**Searching for a wanted density across crystals that contain aluminium**

Our goal is a crystal with a density of 2.74 g/cm³, within 0.40 g/cm³, chosen from 13 crystals that contain aluminium. The calculations use MACE-MPA-0 in MACE, and we run them for one candidate at a time.

For each candidate, the mean atomic mass is already available. The table below lists it.

| candidate | mean atomic mass (u) |
|---|---|
| AlGaIr2 (P4/mmm) | 120.3 |
| Al3Cu (Cmmm) | 36.1 |
| AlGa4InSb6 (P3m1) | 95.9 |
| Li3AlGa2O6 (P-31m) | 23.6 |
| LaScAl2O6 (Imm2) | 33.4 |
| Al9Ni (P-6m2) | 30.2 |
| AlGa3SbAs3 (Amm2) | 72.8 |
| TiAlCuRh (F-43m) | 60.3 |
| AlW2C (P6_3/mmc) | 101.7 |
| Al7Cu4Ir (Pmmm) | 52.9 |
| Al8C4S3O (R3m) | 23.5 |
| La3Al3N2O6 (Cm) | 44.4 |
| ZnAl2FeNi2 (Pm) | 48.8 |

Earlier results for crystals that contain aluminium show that those with a higher mean atomic mass mostly have a higher density as well. We can use this to guide our choice among the candidates. To begin, we calculate AlGa4InSb6 and obtain a density of 5.17 g/cm³. The result is above the target. Moving to a lower mean atomic mass leads to AlGa3SbAs3, whose mean atomic mass is 72.8 u. The calculation gives 4.81 g/cm³. Since the value exceeds the target, the next candidate should have a lower mean atomic mass. The calculation for Al7Cu4Ir, whose mean atomic mass is 52.9 u, gives 5.43 g/cm³. Here the rule of thumb fails: Al7Cu4Ir takes us away from the target. The mean atomic mass is a useful guide, but not the only thing that counts. We go on to the next step. To bring the value down, a crystal with a lower mean atomic mass is needed. LaScAl2O6, with a mean atomic mass of 33.4 u, gives 5.26 g/cm³. To bring the value down, a crystal with a lower mean atomic mass is needed. Al8C4S3O, with a mean atomic mass of 23.5 u, gives 2.58 g/cm³. This lies close enough to 2.74 g/cm³, so the search ends with this crystal after five runs.